### Progress on matching a set minimum direct gap among crystals of four elements

The question for this part of the work was which of 11 crystals of four elements reaches a minimum direct gap of 2.78 eV, within 0.10 eV. We answered it with PBEsol calculations in VASP 6.6.1, one candidate after another.

The following table lists the candidates together with their mean atomic mass, known in advance.

```
candidate	structure	mean atomic mass (u)
AlGaInAs3	P3m1	72.7
BaZr2PbS6	P4/mmm	71.9
Ca3BPO3	P6_3/mmc	26.3
Al4SbAs2P	I-4	51.3
Al3InCd2Se8	C2	75.2
HfIn2SiO7	Cm	49.8
YAlSi2O7	C2	25.8
Mg2SiGeN4	P2_1	25.7
Sc3Ga2InN6	C2	39.4
NbGaPb2O6	Amm2	67.3
SrLi4Se2I2	P4/mmm	58.6
```

Since earlier work on crystals of four elements found that a higher mean atomic mass usually accompanies a smaller minimum direct gap, the candidates were chosen with this in mind. The search opened with YAlSi2O7, which gave 4.86 eV. The result was too high. We therefore chose a candidate with a higher mean atomic mass, SrLi4Se2I2 with 58.6 u, and obtained 1.99 eV. A linear estimate from the latest two points places the target at a mean atomic mass of about 49.6 u, and HfIn2SiO7, whose mean atomic mass of 49.8 u is closest among those left, gave 2.72 eV. This is the crystal that was sought, so the search ended here after three runs.